Target band gap: a search over crystals that contain sodium

We searched 8 crystals that contain sodium for a band gap of 1.215 eV within 0.100 eV, calculating one candidate at a time with WC in FLEUR MaX-R8.1. All crystal structures had been relaxed with PBE before these calculations. Candidates and their mean atomic mass, known beforehand:

| candidate | structure | mean atomic mass (u) |
|---|---|---|
| K2NaCl3 | I4/mmm | 35 |
| NaIn | CsCl type | 69 |
| Na4Tl3Hg | P-4m2 | 113 |
| NaBiS2 | Fdd2 | 74 |
| Na2LiBi3S6 | P2/m | 73 |
| Na2AuBr2Cl | P3m1 | 73 |
| NaLuO2 | I4_1/amd | 57 |
| NaBiTeSe | R3m | 110 |

Following earlier results for crystals that contain sodium, in which a higher mean atomic mass mostly came with a smaller band gap, the choice is made accordingly. We start with Na4Tl3Hg, which gives 0.000 eV. Too low. Next is NaBiTeSe, with the lower mean atomic mass of 110 u, giving 1.058 eV. Since the value is too low, we pick NaBiS2 with its lower mean atomic mass (74 u) and obtain 1.175 eV. That is within tolerance. This crystal is the one looked for, and the search ends.